The search concerns which of 9 crystals of space group P3m1 has an elastic constant C13 of 166.1 GPa to within 6.0 GPa. Candidates are evaluated one by one using MACE-MPA-0 in MACE 0.3.16.

Values of the mean nearest-neighbour distance from earlier calculations are given below for all candidates.

```
candidate   mean nearest-neighbour distance (Å)
Zn5PbSe3S3                                2.447
GaIn2As2P                                 2.548
Ta3Nb4WC4                                 2.182
TaSiN2                                    1.855
LaAlAsP                                   2.553
Hf2NbC2N                                  2.263
WMo7N8                                    2.170
TaCrWP3                                   2.384
Zn3HgSe2S2                                2.447
```

Candidates are selected on the basis that, for crystals of space group P3m1, earlier results mostly link a larger mean nearest-neighbour distance with a lower elastic constant C13. Calculation of the first candidate, Zn3HgSe2S2, gives 35.0 GPa. Since this result is too low, a crystal with a smaller mean nearest-neighbour distance is selected next: WMo7N8, with 2.170 Å, which gives 274.0 GPa. The target is estimated at a mean nearest-neighbour distance of about 2.295 Å by a straight line through the last two points, and Hf2NbC2N, with 2.263 Å, is the closest remaining choice. It gives 168.1 GPa. This crystal is therefore the one sought, and the search was ended after three runs.